Our aim is to tune the biaxial strain in its plane until the electron affinity of CrBrO (single layer) equals 4.83 eV within 0.02 eV, with every step computed using PBEsol in VASP. For this question we are restricted to runs at -3, -1.5, 0, +1.5 and +3 %.

We begin at 0 %, where the calculation yields 4.68 eV. Because the value falls short of the target and one point alone does not reveal the trend, we add a run at -3 %, which yields 4.45 eV. If the last two results are joined by a straight line, the target falls at about +2.0 %. The closest setting on offer is +1.5 %, which gives 4.79 eV. The previous step moved toward the target without reaching it. We therefore continue to +3 %, where the result is 4.91 eV. In the end, no setting qualifies. The target of 4.83 eV falls between the results for the adjacent settings +1.5 % and +3 %, and both lie outside the tolerance. The closest result belongs to +1.5 %, namely 4.79 eV, and linear interpolation between the two indicates that the target would be met at about +2.0 %.